## Finding a crystal with a set maximum zone-centre phonon frequency without LO shift among crystals that contain silicon

Among 11 crystals that contain silicon, we looked for a maximum zone-centre phonon frequency without LO shift of 467.2 cm⁻¹ to within 30.0 cm⁻¹, calculating one candidate at a time with WC in GPAW.

The table below lists the mean nearest-neighbour distance of each candidate, taken from earlier calculations.

| candidate | structure | mean nearest-neighbour distance (Å) |
|---|---|---|
| TaPtSi | half-Heusler | 2.581 |
| SiGe | zinc blende | 2.406 |
| BeCdSi2As4 | I-4 | 2.347 |
| SiPb2O4 | I4/mmm | 2.037 |
| SiSn | rock salt | 2.792 |
| ZrSiS | P4/nmm | 2.592 |
| Si5Ge3 | Amm2 | 2.376 |
| In2Si | antifluorite | 2.878 |
| ZrSiC2 | R3m | 1.971 |
| TiSiO4 | F-43m | 1.661 |
| SiC | wurtzite | 1.887 |

We used a trend from earlier results for crystals that contain silicon: those with a larger mean nearest-neighbour distance mostly have a lower maximum zone-centre phonon frequency without LO shift.

For SiSn, the first candidate, the result was 197.1 cm⁻¹. Too low. The next candidate, SiGe, had a smaller mean nearest-neighbour distance of 2.406 Å and came out at 409.1 cm⁻¹. Following a straight line through the last two points, we aimed for a mean nearest-neighbour distance of about 2.300 Å. The nearest remaining crystal, BeCdSi2As4 at 2.347 Å, gave 478.5 cm⁻¹. This crystal met 467.2 cm⁻¹, which ended the search after three runs.